The search is for one of 9 crystals that contain nitrogen with a Young's modulus of 77.1 GPa, give or take 10.0 GPa. Each candidate is calculated in turn with PET-OMat-S in UPET 0.3.1. Previous calculations provide a starting point: the formation energy of each candidate, shown here.

| candidate | formation energy (eV/atom) |
|---|---|
| Zr4In2CN (P-3m1) | -0.934 |
| Ti2TaC2N (I4mm) | -1.118 |
| LuSc4N5 (I4/m) | -1.951 |
| In4As2PN (P1) | -0.063 |
| HfNbN2 (P-3m1) | -1.414 |
| YInN2 (Cmmm) | -0.765 |
| ZrHf2C2N (P2/m) | -1.316 |
| ZrCr2N3 (I4/mmm) | -0.846 |
| Nb4CN3 (Pm-3m) | -0.820 |

The choice is guided by a pattern seen earlier in crystals that contain nitrogen. Those whose formation energy is higher mostly have a lower Young's modulus.

First up is Zr4In2CN, and its Young's modulus is 171.0 GPa.

The value lies above the target. A crystal with a higher formation energy should help, so YInN2 (-0.765 eV/atom) is next, giving 212.1 GPa.

YInN2 breaks the rule of thumb. Its result lies further from the target, which shows that the formation energy alone does not decide the outcome. Because the result was too high, I looked for a higher formation energy and chose In4As2PN at -0.063 eV/atom. I got 72.6 GPa.

With this result, the search is over: this is the crystal we wanted, found after three runs.